# Target electron affinity of SiC (wurtzite) and the corresponding thickness of a hydrogen-capped film with (10-10) faces

This memo sets out a search for the thickness of a hydrogen-capped film with (10-10) faces giving SiC (wurtzite) an electron affinity of 1.79 eV within 0.02 eV, using r2SCAN calculations in the unnamed code. Runs are limited to 8, 10.7, 13.3 and 16 Å, and no intermediate settings are available.

A first calculation at 16 Å yields 2.20 eV. Because the first setting was at the edge of the range and its value was too high, the remaining settings all lie in one direction. 13.3 Å follows and returns 2.12 eV.

Still short of the target, though moving towards it. At 10.7 Å, further on, the result is 2.00 eV. That was in the right direction but short of the target. Going further, to 8 Å, gives 1.80 eV. That is close enough to the target, and the search stops at this point.